## Tuning the minimum direct gap of Sc2InN3 (P-3m1) by means of the biaxial strain in the (0001) plane

At what biaxial strain in the (0001) plane does the minimum direct gap of Sc2InN3 (P-3m1) reach 2.04 eV, to within 0.01 eV? This is answered with a series of PBE calculations in FLEUR MaX-R8.1. The permitted settings are fixed at -2.4, -1.2, 0, +1.2 and +2.4 %, and no other values can be requested.

Starting at +2.4 % gives a value of 2.21 eV.

The first run used a setting at the end of the available range, and its result was too high. Only settings on one side therefore remain, and the next to try is 0 %, which gives 2.13 eV.

A linear estimate from the last two results puts the target at roughly −2.7 %, so the next run is at −2.4 %. It gives 1.94 eV.

Drawing a straight line through the two most recent points suggests about −1.1 %. The closest setting that can be used is −1.2 %, yielding 2.04 eV.

As this falls within the tolerance, the search is complete after four runs.